**Finding the thickness of a film with (010) faces that gives Ta2NbCN2 (Amm2) its target mean nearest-neighbour distance**

We want the thickness of a film with (010) faces at which the mean nearest-neighbour distance of Ta2NbCN2 (Amm2) comes to 2.0690 Å, give or take 0.0030 Å. Calculations with PET-MAD-S 1.6 in UPET should tell us. We can run the calculations at 4.6, 9.2, 13.8 and 18.5 Å and at no other settings.

At 4.6 Å, the first result is 2.0099 Å. Run one was already at the end of the range, and the value was too low. That leaves one direction to go, so the next run used 9.2 Å. Result: 2.0534 Å. We are heading the right way, just not far enough yet. At 13.8 Å the result is 2.0708 Å. That is inside the tolerance, so the search stops here after three runs.